Finding the pressure that gives Co3NiSi4 (R3) a chosen lattice parameter c

For Co3NiSi4 (R3), the task is to find the pressure at which the lattice parameter c equals 7.7045 Å to within 0.0030 Å. The runs below are CHGNet 0.3.0 calculations done in the chgnet package. Keep in mind that the settings are fixed in advance. Only 0, 1.5, 3 and 6 GPa can be used.

The search begins with a run at 6 GPa, which gives 7.6729 Å. We know that pressure usually shortens the lattice parameters. With the current value too low, this points to 1.5 GPa as the next setting, which gives 7.7190 Å. The last two runs define a straight line, which crosses the target at about 2.9 GPa. At 3 GPa, the nearest available setting, the result is 7.7050 Å. With this result close enough to 7.7045 Å, the search ends after three runs.